Our aim is a volume per atom of 11.479 Å³ for Mn2Co3Ni3 (P-4m2), within 0.005 Å³. The setting to vary is the strain along [001] under uniaxial stress, and each run is a MACE-MPA-0 calculation in MACE 0.3.16. Runs can be done at -1, 0, +1 and +2 %, but not at any setting in between or beyond.

We start at 0 % and get 11.404 Å³. So far the value is too low. Since stretching a crystal usually gives it more volume, the next setting to try is +2 %, which gives 11.476 Å³. That meets the target of 11.479 Å³. The search is complete after two runs.